Task: find which of 10 crystals of space group P6_3/mmc has a mean nearest-neighbour distance of 3.21 Å, within 0.03 Å. Mean nearest-neighbour distance is calculated one candidate at a time with PET-OMat-S in UPET. The table gives the known mean atomic mass of every candidate.

| candidate | mean atomic mass (u) |
|---|---|
| Nb2VC | 62 |
| Ti2AlC | 34 |
| ScGaO3 | 33 |
| ZrPbTe3 | 136 |
| LaZnSi | 77 |
| CeNiSn | 106 |
| GdInPb | 160 |
| Zr2TlC | 100 |
| Na3P | 25 |
| Ga2CS | 46 |

Earlier results for crystals of space group P6_3/mmc mostly pair a higher mean atomic mass with a larger mean nearest-neighbour distance. The next candidate is chosen on that basis.

LaZnSi is calculated first and gives 2.72 Å. The result is below target. Next is ZrPbTe3, with a higher mean atomic mass of 136 u, giving 3.07 Å. Estimating linearly, the target corresponds to a mean atomic mass of about 160 u. GdInPb, at 160 u, is run next and gives 3.21 Å. That meets the target within the tolerance. This crystal is the one sought, and the search ends here.